We look for a minimum direct gap of 0.680 eV, within 0.030 eV, among 9 crystals that contain germanium. Each candidate is calculated separately. The method is PBE+D2, the program Quantum ESPRESSO 7.5. Before these calculations, all structures had been relaxed with rev-vdW-DF2. For each candidate we already know the mean atomic mass:

| candidate | structure | mean atomic mass (u) |
|---|---|---|
| ScGe2SbS5 | P3m1 | 52.5 |
| GeSnPCl | Pmn2_1 | 64.4 |
| Ge4TeSe2S | Pm | 76.0 |
| ZnGeO2 | C2/m | 42.5 |
| Ge4Se3S | Pmm2 | 69.9 |
| GeSb2Te4 | R-3m | 118.1 |
| Ge2Sn2Te3Se | Pm | 105.6 |
| GeSnTeSe | Pm | 99.5 |
| ScGe2SbTe5 | P3m1 | 105.6 |

Earlier results hold a useful hint for crystals that contain germanium. Those with a higher mean atomic mass tend to have a smaller minimum direct gap. So the mean atomic mass guides the search.

We start with Ge2Sn2Te3Se. The result is 0.377 eV. Too low. We need a lower mean atomic mass, so we take Ge4TeSe2S (76.0 u). It gives 0.669 eV. It is within the tolerance, so the search ends with this crystal.